ZnCu (CsCl type): determination of the pressure required for a specified maximum zone-centre phonon frequency without LO shift

The task is to find the pressure at which the maximum zone-centre phonon frequency without LO shift of ZnCu (CsCl type) reaches 212.57 cm⁻¹, to within 2.00 cm⁻¹. Calculations with PBE in VASP are used to answer it. For this study, calculations are possible at 0, 2.5, 5, 7.5 and 10 GPa and at no other setting.

The initial run was made at 0 GPa and gave 194.62 cm⁻¹.

The initial run was made at a limit of the range, and its value is below the target. With only one side left to explore, the next run is 2.5 GPa. The result is 203.51 cm⁻¹.

Drawing a straight line through the two most recent results puts the target near 5.0 GPa. At 5 GPa, the closest available setting, the result is 211.49 cm⁻¹.

The result is within tolerance of the target of 212.57 cm⁻¹, and the search closes here.